Which of 12 crystals of two elements has a volume per atom of 8.269 Å³, within 0.700 Å³? The volume per atom is calculated with PBE in the unnamed plane-wave code, one candidate at a time. Known values of the mean atomic mass for the candidates are as follows.

```
candidate   structure  mean atomic mass (u)
MgSi           P4/mmm                 26.20
Re2B3            R-3m                 80.97
TiSn5            R-3m                106.90
SiO2         fluorite                 20.03
TiC             Pm-3m                 29.94
RbS3           I4/mmm                 45.41
Nb2H3            R-3m                 37.77
CoBr           P6/mmm                 69.42
CoH4             R-3m                 12.59
BAs          P4_32_12                 42.87
In8H            I-4m2                102.17
Pb3Cl      Cu3Au type                164.26
```

For crystals of two elements, previous results indicate that the volume per atom is mostly larger where the mean atomic mass is higher. Candidates are chosen accordingly. The calculation for MgSi, the first candidate, gives a volume per atom of 17.355 Å³. Since the result is too high, CoH4 is chosen next for its lower mean atomic mass of 12.59 u. The result is 5.557 Å³. Drawing a straight line through the two latest results gives a mean atomic mass of about 15.72 u. SiO2, with 20.03 u, is closest among those left and yields 8.007 Å³. With the target at 8.269 Å³, this result is close enough, and the search concludes with this crystal.